**Screening crystals of four elements by mean nearest-neighbour distance**

The task: among 12 crystals of four elements, find one with a mean nearest-neighbour distance of 2.7523 Å, within 0.0300 Å. Each candidate is calculated in turn with PBE+D3(BJ) in VASP. Each candidate comes with a known mean atomic mass:

```
candidate           mean atomic mass (u)
HfTi3N4Cl4 (Cmm2)                   43.3
VCuPCl (Pmm2)                       45.2
LiLaH2F2 (R3m)                      31.0
Al3B3As4P2 (Amm2)                   39.6
VSBrCl (Imm2)                       49.6
GeSn3Se6S2 (P-3m1)                  80.6
AgSbP2Se6 (C2)                      76.5
GePbCS (P3m1)                       81.0
Ca2MgCdF8 (Pmm2)                    30.7
LaCeTeI2 (R3m)                     132.1
ZrPb3Se4S4 (P3m1)                   96.4
Mg2ZnCdO4 (P4/mmm)                  36.3
```

Among crystals of four elements, a higher mean atomic mass mostly goes with a larger mean nearest-neighbour distance. Earlier results show this. We use it to pick the next candidate. The search begins with Mg2ZnCdO4. It gives 2.2075 Å. The value is below the target. Next is GePbCS, with a higher mean atomic mass of 81.0 u. It gives 2.2959 Å. Too low. We move to a higher mean atomic mass and pick LaCeTeI2 (132.1 u). The result is 3.1631 Å. The linear estimate is a mean atomic mass of about 107.9 u. Nearest among the rest is ZrPb3Se4S4, with 96.4 u. Its result is 2.7471 Å. It meets the tolerance. This crystal is the answer, found after four runs.